Using r2SCAN+rVV10 in the unnamed plane-wave code, I calculate the minimum direct gap of 9 crystals of space group Pm one at a time until one reaches 1.45 eV within 0.05 eV. The geometries come from a prior relaxation carried out with rVV10. I start from the known mean atomic mass of the candidates, listed here.

```
candidate     mean atomic mass (u)
SnPb5O6                      104.2
Sn2Pb6Te3Se5                 141.1
WMo3O12                       41.5
Pt2Sn2Se5S3                   93.2
Ge4Te2SeS                     82.1
Ge3SnSe2S2                    69.8
Pb4Te2SeS                    149.4
Sn4Te2SeS                    105.1
Bi4Se3S3                     116.9
```

Earlier results for crystals of space group Pm show that those with a higher mean atomic mass mostly have a smaller value of minimum direct gap. I use this to choose the next candidate. I start with Pt2Sn2Se5S3, which gives 1.19 eV. The result is below the target. Next is Ge3SnSe2S2, with a lower mean atomic mass of 69.8 u, which gives 1.45 eV. With this crystal the search is complete after two runs.